Finding the biaxial strain in the (001) plane that gives BaSrTi2O6 (Fm-3m) the wanted density

The aim of this search is the biaxial strain in the (001) plane that brings the density of BaSrTi2O6 (Fm-3m) to 5.78 g/cm³ within 0.02 g/cm³. All runs use PBEsol in VASP. I have set up calculations at -2.4, -1.2, 0, +1.2 and +2.4 % only. Settings between these values are not possible.

I started at +1.2 %, which gives 5.58 g/cm³. The value so far was too low. Since stretching a crystal usually lowers its density, I moved to 0 %, on the side this points to, and obtained 5.67 g/cm³. Fitting a line to the last two runs puts the target at about -1.5 %, so I went to -1.2 % as the nearest setting. It gives 5.77 g/cm³. That is close enough to the target of 5.78 g/cm³, and the search ends here.